The aim is to find the biaxial strain in the (0001) plane at which the mean nearest-neighbour distance of VMo3S8 (P-6m2) comes to 2.3556 Å, within 0.0010 Å, using PBE+D3(BJ) calculations in VASP 6.6.1. Calculations can be carried out only at the following settings: -4.5, -3, -1.5 and 0 %.

The first run, at −1.5 %, gives 2.3737 Å.

So far the result is too high, and stretching a crystal usually moves its atoms apart. This points to −4.5 % as the next setting, which yields 2.3552 Å. The target of 2.3556 Å is met at −4.5 %, with 2.3552 Å, after two runs.